We search for the share of Ti replaced by Ta at which the lattice parameter a of Ti3NbO8 (C2/m) equals 9.8892 Å within 0.0300 Å, using PBEsol in VASP. Runs can only be done at 0, 33.3, 66.7 and 100 %. Nothing in between is available.

The search begins at 66.7 %, with a result of 9.6509 Å.

The value is below the target. To find the direction, a second run is made at 0 %, giving 9.3134 Å.

Moving in the opposite direction, to 100 %, gives 9.8813 Å.

This meets the tolerance, which ends the search after three runs.